A search through crystals of space group Pm-3m that contain nitrogen for a given transverse speed of sound

There are 9 crystals of space group Pm-3m that contain nitrogen to choose from. We look for one with a transverse speed of sound of 5.8 km/s, within 0.1 km/s. The transverse speed of sound is calculated with PBEsol in Quantum ESPRESSO, one candidate at a time. For all candidates, the mean atomic mass is known in advance. It is listed below.

```
candidate  mean atomic mass (u)
Sc3TlN                     70.7
Zr4P3N                     59.0
TiAl3N4                    23.1
GaCd3N                     84.2
Sr3NCl3                    54.7
Sr3BiN                     97.2
Sc4CN3                     29.2
Ca3SiN                     32.5
Fe3PdN                     57.6
```

Among crystals of space group Pm-3m that contain nitrogen, a higher mean atomic mass mostly goes with a lower transverse speed of sound. This is known from earlier results. It guides the choice of candidates.

We begin with Ca3SiN, which gives 4.1 km/s. We are below the target. Next is TiAl3N4, with a lower mean atomic mass of 23.1 u. Its result is 6.8 km/s. A straight line through the last two results puts the target at a mean atomic mass of about 26.6 u. Of the remaining candidates, Sc4CN3 comes nearest, with 29.2 u. It gives 5.8 km/s. The search ends with Sc4CN3. Its value of 5.8 km/s meets the target of 5.8 km/s. It took three runs.